# Which of the crystals that contain zinc has the wanted formation energy

Among 10 crystals that contain zinc, we look for a formation energy of -0.72 eV/atom, within 0.08 eV/atom. Calculations with PBEsol in SIESTA test the candidates one after another. From earlier calculations, we already have the mean nearest-neighbour distance for each candidate:

```
candidate            mean nearest-neighbour distance (Å)
ZnIn2GeO6 (I4/m)                                   1.960
ZrZnCu2Se3S (P1)                                   2.351
ZnCd3SeS3 (R3m)                                    2.411
Mg2Zn2SiGeO8 (Imm2)                                1.830
ZnCdO2 (P3m1)                                      2.018
Zn4Pb4Te5S3 (P3m1)                                 2.683
Zn4HgSeS4 (R3m)                                    2.366
Zn2CdHgTe4 (Cm)                                    2.695
ZnPb2O3 (Immm)                                     2.196
Sc2ZnGeO6 (I4/m)                                   1.934
```

The choice is guided by earlier results. In crystals that contain zinc, a larger mean nearest-neighbour distance mostly comes with a higher formation energy. The search begins with ZnPb2O3. It gives -1.15 eV/atom. This falls short. A larger mean nearest-neighbour distance should help, so Zn4HgSeS4 is tried. Its mean nearest-neighbour distance is 2.366 Å, its result -0.64 eV/atom. It meets the tolerance. This crystal is the answer, found after two runs.